To find a crystal with an electron affinity of 3.043 eV (within 0.070 eV) among 11 films that contain silicon, I ran PBEsol calculations in CP2K, one candidate after another. These calculations start from structures relaxed earlier with r2SCAN.

For each candidate, the band gap is known from earlier work, and I've listed it below.

```
candidate       crystal structure              film  band gap (eV)
HfSiC2(11-20)                 R3m             8.3 Å            0.7
HfSi2C3(110)               Cmc2_1            14.9 Å            0.4
SiO2(001)                    C2/c            13.7 Å            2.0
Si3Ge2(001)                  C2/m  16.1 Å, H-capped            0.9
Si3Sn(11-20)                 P3m1   6.0 Å, H-capped            2.1
SiGe2(001)                   C2/c   6.5 Å, H-capped            1.1
NbSi3C4(11-20)                R3m             6.3 Å            0.3
CuSi2N3(110)               Cmc2_1            14.2 Å            2.0
Li2SiO3(110)               Cmc2_1             9.3 Å            4.3
Si2GeSnC2(100)              I-4m2             3.5 Å            0.4
SiSn(0001)                  P-6m2  20.9 Å, H-capped            0.2
```

Among films that contain silicon, a larger band gap usually goes with a smaller electron affinity, at least in earlier results. That steered which candidates I picked.

For SiGe2(001), the first candidate, the electron affinity came out as 3.161 eV.

Being above the target, this pointed towards a larger band gap, so I took SiO2(001) next, with a band gap of 2.0 eV, and got 4.807 eV.

SiO2(001) went the wrong way, contrary to the rule of thumb, which shows that the band gap is not the whole story. Since the result is above the target, I picked Li2SiO3(110), whose band gap is larger, at 4.3 eV. It came out at 1.422 eV.

That is too low, so the next candidate had a smaller band gap: Si3Sn(11-20), at 2.1 eV. It gave 3.000 eV.

This crystal fits the target, so no further candidates needed checking.